### Selection of a crystal with a prescribed band gap from crystals of four elements

Out of 13 crystals of four elements, the search looks for one with a band gap of 2.5 eV ± 0.2 eV. Each candidate is calculated in turn with HSE06+D3(BJ)-ATM in the unnamed code. Before the present calculations, each structure was relaxed with r2SCAN.

The mean atomic mass of each candidate is already known and is listed below.

```
candidate,mean atomic mass (u)
Ag10SbPS8 (Cm),74
KTi2BiO6 (Fm-3m),44
Ba3ZrTi2O9 (Amm2),50
NaMgBO3 (C2/c),18
Bi4SbIO4 (C2/m),115
Al10GaInAs12 (Amm2),56
Bi4PIO4 (C2/m),106
NaMgPO3 (Cmcm),21
BaSrHf2O6 (Imm2),68
NaMgGaO3 (C2/c),28
NaMgAlO3 (C2/c),20
Zn5HgSe2S4 (Cm),68
Bi4AsIO4 (C2/m),110
```

Earlier results for crystals of four elements show that those with a higher mean atomic mass mostly have a smaller band gap. This guides the choice of the next candidate. The search starts with NaMgGaO3, which gives 4.0 eV. As the result exceeds the target, the next candidate should have a higher mean atomic mass. Ba3ZrTi2O9, with 50 u, yields 3.6 eV. A straight line through the last two results puts the target at a mean atomic mass of about 111 u. Of the remaining candidates, Bi4AsIO4 comes nearest (110 u) and gives 0.7 eV. On a straight line through the last two points, the target corresponds to a mean atomic mass of approximately 73 u. The nearest remaining crystal, Ag10SbPS8 (74 u), gives 1.7 eV. Since the result is below target, Al10GaInAs12 is chosen for its lower mean atomic mass of 56 u. It gives 2.0 eV. The search closes here without a result. According to the results collected and the rule used to guide the search, a crystal meeting the aim would have a mean atomic mass from 50 u to 56 u, and no untried candidate lies in this range. The closest approach, 2.0 eV, belongs to Al10GaInAs12.